Which pressure gives Sr3SiSe (P3m1) the density we want?

At which pressure does the density of Sr3SiSe (P3m1) reach 3.65 g/cm³, within 0.03 g/cm³? I answer this with PBE calculations in the unnamed code. Keep in mind that the calculations cover just 0, 1, 2 and 4 GPa. Values in between were not computed.

The first calculation is at 0 GPa. It gives 3.47 g/cm³.

The value so far is too low. Since pressure raises the density, I know which side to search on, and I try 1 GPa next. It gives 3.66 g/cm³.

That is within the tolerance, which ends the search.

By interpolation between runs, the setting for exactly 3.65 g/cm³ is about 0.95 GPa.